Matching a desired Young's modulus within a set of crystals that contain hafnium

The task is to pick, from 15 crystals that contain hafnium, a crystal with a Young's modulus of 216 GPa within 10 GPa. We calculate the Young's modulus with PET-OMAD-S in UPET 0.3.1, one candidate at a time.

Earlier calculations give the volume per atom for every candidate, as listed in the following table.

| candidate | volume per atom (Å³) |
|---|---|
| Hf2TiNbN4 (R3m) | 10.64 |
| Li2HfV (Pmmm) | 16.71 |
| HfTi3CN3 (R3m) | 10.00 |
| HfMoAsC (P3m1) | 14.08 |
| Hf3TiNb2N6 (C2/m) | 10.77 |
| ZrHfTi2MoN5 (Cm) | 10.41 |
| HfTiC2 (Cm) | 11.14 |
| Hf2TiCN2 (Imm2) | 11.00 |
| HfSi2SnO8 (Cmmm) | 10.02 |
| Hf2AsC (R-3m) | 15.49 |
| Hf2Si (I4/mcm) | 18.22 |
| HfTaMoC3 (Imm2) | 11.06 |
| HfTiMo2C4 (C2/m) | 10.57 |
| Hf2TaC3 (P-3m1) | 11.73 |
| Hf2CdAg (P4mm) | 19.86 |

For crystals that contain hafnium, a larger volume per atom mostly goes with a lower Young's modulus, as earlier results show. We use this to choose among the candidates.

A first calculation for HfTaMoC3 yields a Young's modulus of 342 GPa. The value lies above the target, so the next candidate should have a larger volume per atom. We choose Hf2AsC (15.49 Å³) and obtain 251 GPa. Following a straight line through the previous two results leads to a volume per atom of about 17.19 Å³, so the next candidate is Li2HfV, at 16.71 Å³. It gives 56 GPa. Here the search comes to an end without success. According to the guiding rule and the values computed so far, the wanted crystal should have a volume per atom from 15.49 Å³ to 16.71 Å³, but no untried candidate lies in that range. The nearest result was that of Hf2AsC, 251 GPa.